The task is to find the share of Zn replaced by Cd at which Mg2Zn4Se5S (P3m1) has a Young's modulus of 45.18 GPa, to within 0.60 GPa. The answer is sought through PET-OMAD-S calculations in UPET 0.3.1. The available runs are limited to the settings 25, 50, 75 and 100 %.

A first run at 75 % gives 38.19 GPa. The result lies below the target. To learn which way to go, a second calculation is made at 25 %, giving 48.96 GPa.

The straight line through the two most recent results meets the target at about 43 %. The nearest possible setting is 50 %, and it gives 45.34 GPa. The result meets the target within the tolerance, and the search stops here, after three runs.